The biaxial strain in the (0001) plane at which the mean nearest-neighbour distance of CdS (P3m1) reaches 2.578 Å, within 0.002 Å, is sought here by calculations with PET-OMat-S in UPET. The settings considered here are restricted to -3, -1.5, 0, +1.5 and +3 %.

A first calculation at 0 % gives 2.570 Å. It is known that stretching a crystal usually moves its atoms apart. With the current value too low, the calculation was therefore repeated at +3 %, which yielded 2.581 Å.

From a straight line through the two most recent results, the target is expected at about +2.2 %. The run is made at +1.5 %, the nearest available setting, and gives 2.577 Å. The result is therefore sufficiently close to the target of 2.578 Å, and no further runs were needed.

For reference, the runs discussed above are collected in the table below in the sequence in which they were carried out.

```
strain (%)  mean nearest-neighbour distance (Å)
0                                         2.570
3                                         2.581
1.5                                       2.577
```